At what isotropic strain does MoS2 (P6_3/mmc) reach an energy above the undeformed crystal of 24 meV/atom, within 2 meV/atom? To find out, I run calculations with PBE+D3(BJ) in the unnamed plane-wave code. The setup allows runs at -3, -2.4, -1.8, -1.2 and -0.6 %, with no settings in between or beyond these.

I start at -1.8 %, which gives 13 meV/atom. The value so far is too low. Since the energy rises as the crystal is deformed further, the next run moves to -3 %, which gives 36 meV/atom. With the target between the runs at -3 % and -1.8 %, the next one is at -2.4 %, giving 23 meV/atom. This lies within the tolerance of the target, so the search ends here.